Finding the biaxial strain in its plane at which PtS2 (single layer) reaches a target minimum optical phonon frequency

To answer at which biaxial strain in its plane the minimum optical phonon frequency of PtS2 (single layer) reaches 283.5 cm⁻¹ within 1.0 cm⁻¹, runs with PBE in GPAW are carried out. Within this work, runs are possible at 0, +1.2, +2.4 and +4.8 % and at no other settings.

At 0 %, the first run yields 286.6 cm⁻¹. A value that is too high at an end of the range leaves just one direction to go. So the search moves to +2.4 %. This run gives 280.2 cm⁻¹.

The last two runs, joined by a straight line, place the target at about +1.2 %. At +1.2 %, the nearest setting to that, the result is 283.7 cm⁻¹. With this value inside the tolerance, the search is complete after three runs.